The task is to find the biaxial strain in the (0001) plane that brings the in-plane stress of Sn3Pb4Se7 (R-3m) to 1.5 GPa, within 0.2 GPa. Each run uses LDA in VASP 6.6.1. Only the settings -2, -1, +1 and +2 % are available for this search.

The initial setting is -2 %, and the result is -1.5 GPa.

The value so far is too low. Since more stretching needs more tensile stress, the search moves to -1 %, which gives -0.8 GPa.

The last two runs, joined by a straight line, point to about +2.3 %. The search takes +2 %, the nearest available, and obtains 1.5 GPa.

The value falls within the tolerance of the target, which ends the search.